Among 13 crystals of space group I4/mmm, we are looking for one with a maximum zone-centre phonon frequency without LO shift of 629 cm⁻¹, within 20 cm⁻¹. We compute the maximum zone-centre phonon frequency without LO shift for one crystal after another, using SevenNet-0 in SevenNet.

Here is the mean atomic mass of each candidate, known before the search starts.

```
candidate,mean atomic mass (u)
Hf2GeO6,58.40
Sc2SeO2,40.18
TiAl2Ni,40.13
MgPd2Pt5,151.57
Sc2SO2,30.79
HfTi2N3,52.71
Nb2W3,147.47
Ni2PdPt,104.72
Sc4AlN5,27.68
Na2HgS2,62.14
Sc2TeO2,49.90
Ca3Ru2O7,36.20
Nb2Si2C3,39.72
```

To choose the next candidate, we lean on earlier results for crystals of space group I4/mmm, which show that those with a higher mean atomic mass mostly have a lower maximum zone-centre phonon frequency without LO shift.

We begin with Sc4AlN5. The calculation gives 731 cm⁻¹. The result exceeds the target, so a higher mean atomic mass is needed. Sc2TeO2 has 49.90 u and gives 452 cm⁻¹. If we draw a straight line through the last two points, the target sits near a mean atomic mass of 35.80 u. The nearest remaining candidate is Ca3Ru2O7, at 36.20 u, which gives 639 cm⁻¹. This is the one, so we stop the search here.